The aim is to find the strain along [010] under uniaxial stress that brings the volume per atom of Th2MnN3 (Immm) to 14.019 Å³, with a tolerance of 0.010 Å³. Runs were done with PBEsol in the unnamed plane-wave code. It should be kept in mind that calculations are possible at 0, +1, +2 and +3 % and at no other settings.

A first calculation was made at 0 %, giving 13.884 Å³.

The value so far is too low. Since stretching a crystal usually gives it more volume, the next run uses +2 %, which gives 14.012 Å³. The target of 14.019 Å³ is thus met within tolerance, and the search stops here.